Which of the crystals of space group R-3m that contain silver has the wanted Fermi velocity

The task is to find, among 14 crystals of space group R-3m that contain silver, one with a Fermi velocity of 3.7 ×10⁵ m/s, within 0.5 ×10⁵ m/s. Candidates are calculated one by one with PBE in VASP. Below are the candidates with their mean nearest-neighbour distance, taken from earlier calculations.

| candidate | mean nearest-neighbour distance (Å) |
|---|---|
| DyAgS2 | 2.77 |
| MgAg | 2.93 |
| LiAg | 2.79 |
| Al3Ag | 2.84 |
| Ag2TeSe | 2.81 |
| AgSbTe2 | 3.03 |
| FeAg | 2.75 |
| EuAgO2 | 2.13 |
| AgPt | 2.82 |
| Ag3Au | 2.92 |
| Ag | 2.91 |
| InAg2 | 2.95 |
| Ga2Ag | 2.84 |
| CoAg3 | 2.76 |

We rely on a trend seen in crystals of space group R-3m that contain silver. There, the Fermi velocity is mostly higher when the mean nearest-neighbour distance is larger. The trend applies only to crystals of space group R-3m that contain silver. Ga2Ag is calculated first and gives 11.1 ×10⁵ m/s. This is too high. The next candidate should have a smaller mean nearest-neighbour distance. FeAg, at 2.75 Å, gives 3.8 ×10⁵ m/s. Its result meets the target of 3.7 ×10⁵ m/s. This crystal is the answer.